The aim of this search is an ionisation energy of 4.994 eV within 0.100 eV among 11 films with (11-20) faces. The ionisation energy of each candidate was calculated individually with PBE in CP2K 2026.2. The structures used here are those obtained from an earlier relaxation with LDA.

From earlier calculations, I have the following values of band gap for the candidates.

```
candidate           crystal structure                    film  band gap (eV)
Al2Ga3As2P3(11-20)                R3m                   3.9 Å          1.869
Al2InBSb4(11-20)                  R3m                  10.5 Å          0.330
MgZn2O3(11-20)                   P3m1                   6.4 Å          1.885
Li5Br2Cl3(11-20)                 R-3m                   5.4 Å          4.225
MgGeO3(11-20)                     R-3                   9.8 Å          2.764
Na2YScF8(11-20)                     –  8 Å, Sc at the surface          6.544
GaInSbAs(11-20)                   R3m                   4.3 Å          1.387
GaInAsN(11-20)                    R3m                   5.6 Å          0.317
LuScO3(11-20)                    P3m1                   6.9 Å          3.018
Cd3Te2Se(11-20)                  P3m1                   6.7 Å          1.682
RbScO2(11-20)                    R-3m                   9.6 Å          2.414
```

Earlier results for films with (11-20) faces show that those with a larger band gap mostly have a higher ionisation energy. I used this to guide the choice of the next candidate.

For the first candidate, Li5Br2Cl3(11-20), the calculation gives 6.141 eV.

The value is above the target. Moving to a smaller band gap, I calculated MgGeO3(11-20), whose band gap is 2.764 eV, and found 6.880 eV.

The result for MgGeO3(11-20) moved away from the target, contrary to the rule of thumb, so the band gap is clearly not the only factor. I continued the search from here. To bring the result down, I turned to GaInAsN(11-20), which has a smaller band gap of 0.317 eV. Its result is 4.944 eV.

That is within the tolerance of the target, and I stopped the search at this crystal.